**Screening crystals that contain boron for a target estimated Vickers hardness**

The question is which of 14 crystals that contain boron reaches an estimated Vickers hardness of 23.17 GPa, with a tolerance of 1.00 GPa. Candidates are calculated individually with PBEsol in VASP.

The table lists the mean nearest-neighbour distance of each candidate, taken from earlier calculations.

| candidate | structure | mean nearest-neighbour distance (Å) |
|---|---|---|
| Al3BAs4 | R3m | 2.31 |
| AlB2N3 | Imm2 | 1.61 |
| B4AsN3 | P-43m | 1.69 |
| BSi2As | I-42d | 2.11 |
| B3P2N | P3m1 | 1.77 |
| Ga2BSbAs2 | I-4m2 | 2.35 |
| B6SbP5 | P31m | 1.98 |
| Al2BAsP2 | I-4m2 | 2.23 |
| B6PN5 | R3 | 1.61 |
| B3AsP2 | Pmm2 | 1.97 |
| AlBP2 | R3m | 2.08 |
| AlGa2B3N6 | P31m | 1.65 |
| GaInBP3 | Imm2 | 2.23 |
| In3BSb4 | P-43m | 2.52 |

The candidates are crystals that contain boron. For such crystals that contain boron, earlier results link a larger mean nearest-neighbour distance with a lower estimated Vickers hardness in most cases. The choice relies on this link.

Starting with AlB2N3, the result is 32.72 GPa.

Above target. Next is B3P2N, chosen for its larger mean nearest-neighbour distance (1.77 Å), with the result 23.25 GPa.

This is within the tolerance. The search ends after two runs with this crystal.